The share of Se replaced by Te needed for a set density of Sn4Se3S5 (R3m)

For Sn4Se3S5 (R3m), find the share of Se replaced by Te that gives a density of 4.826 g/cm³, within 0.010 g/cm³. Method r2SCAN, program VASP. Choice of setting is restricted to 0, 33.3, 66.7 and 100 %.

First run at 100 %: 5.054 g/cm³. Since the first run already sat at an end of the range and came out too high, the search can only move the other way. 33.3 % gives 4.908 g/cm³.

The last step helped but fell short, so 0 % is next, giving 4.824 g/cm³. This is within tolerance, and the search ends after three runs.